Target: lattice parameter c of ScAlGa2O6 (P4/mmm) at 7.6139 Å ± 0.0100 Å. Variable: pressure. Method PBEsol, program VASP 6.6.1. Runs are available only at 0, 3, 6 and 9 GPa.

The first calculation, at 0 GPa, gives 7.8237 Å.

Value so far is too high. Since pressure usually shortens the lattice parameters, the next setting is 6 GPa, which gives 7.6653 Å.

From a linear fit to the last two runs, target near 7.9 GPa. Closest setting 9 GPa gives 7.6103 Å.

This is within the tolerance around the target of 7.6139 Å, so the search ends here after three runs.